## What pressure gives SnO2 (rutile) the wanted effective hole mass

Target for SnO2 (rutile): an effective hole mass of 1.39 mₑ, within 0.01 mₑ. I vary the pressure and calculate each setting with PBEsol in FLEUR. I can only run the calculations at 0, 5, 10 and 15 GPa.

The first setting I try is 0 GPa. Result: 1.42 mₑ. Result of the first run too high, and that run used the extreme setting at its end of the range. So I can only move one way. 5 GPa gives 1.37 mₑ. Search finished with no setting inside the tolerance. 0 GPa and 5 GPa sit next to each other and their results enclose 1.39 mₑ. The better of the two is 5 GPa, giving 1.37 mₑ. A straight line through both results crosses 1.39 mₑ at about 3.0 GPa.